## Looking through crystals of space group R-3c for a given volume per atom

This entry records a search among 10 crystals of space group R-3c for a volume per atom of 22.12 Å³, within 0.40 Å³. I run PET-OMAD-S in UPET for one candidate at a time. I already have the mean atomic mass for all candidates, as follows.

```
candidate  mean atomic mass (u)
CdCO3                     34.48
In2S3                     65.16
Al2S3                     30.03
Al5Mo                     38.48
Ga2S3                     47.13
AlBO3                     17.16
GaCl3                     44.02
LiTaSe3                   84.96
TlPbBr3                  130.26
Ga2Se3                    75.27
```

The choice is guided by earlier results for crystals of space group R-3c, where a higher mean atomic mass has mostly come with a larger volume per atom. Starting with Al5Mo, I obtain a volume per atom of 15.17 Å³. To bring the value up I go to a higher mean atomic mass: In2S3 at 65.16 u gives 21.98 Å³. This is the crystal I was looking for.